# Search over biaxial strain in the (110) plane for a target minimum direct gap in AlN (rock salt)

For AlN (rock salt) we set out to find the biaxial strain in the (110) plane at which its minimum direct gap reaches 6.7 eV, within 0.1 eV, by calculation with r2SCAN in GPAW. Our runs are restricted to -4.5, -3, -1.5 and 0 %, which means any answer must come from among these points.

We began at 0 % and obtained 6.5 eV. After the first run, made at an extreme of the range, came out too low, the direction of the search was fixed, and the following run at −3 % produced 6.9 eV. The last two runs, joined by a straight line, point to about −1.5 %. At −1.5 %, the nearest setting we could use, the calculation gave 6.7 eV. That is close enough to the target of 6.7 eV, and no further runs were needed.